## Band gap of AlSb (wurtzite) as a function of thickness of a film with (10-10) faces

Target: a band gap of 2.293 eV within 0.030 eV for AlSb (wurtzite). Variable: thickness of a film with (10-10) faces. Calculations: PBE0@PBE, GPAW. Structural relaxation was done separately, with PBEsol. Runs can be made only at 3.8, 7.5, 11.3 and 15 Å.

The first run is at 15 Å and gives 2.192 eV.

Since the first run already sat at an end of the range and came out too low, every remaining candidate lies on one side of it. Next: 7.5 Å. Result: 2.353 eV.

Target bracketed by 7.5 Å and 15 Å. Next: 11.3 Å, giving 2.275 eV.

The target is 2.293 eV, and this result is within the tolerance. Total: three runs.